### Finding the biaxial strain in its plane that gives WSeS (single layer) a chosen film height

Which biaxial strain in its plane gives WSeS (single layer) a film height of 3.306 Å? The tolerance is 0.006 Å. Runs with PBEsol in GPAW 26.7.0 settle this. Runs are available only at the following settings: -2.4, -1.2, 0, +1.2 and +2.4 %.

At 0 % the result is 3.243 Å. The target is higher. With one run only, the way to go is unclear. The next run is at +1.2 %. It gives 3.215 Å. The last two runs define a straight line. It meets the target at about −2.7 %. At −2.4 %, the nearest setting, the value is 3.303 Å. The result matches the target of 3.306 Å within the tolerance. The search stops after three runs.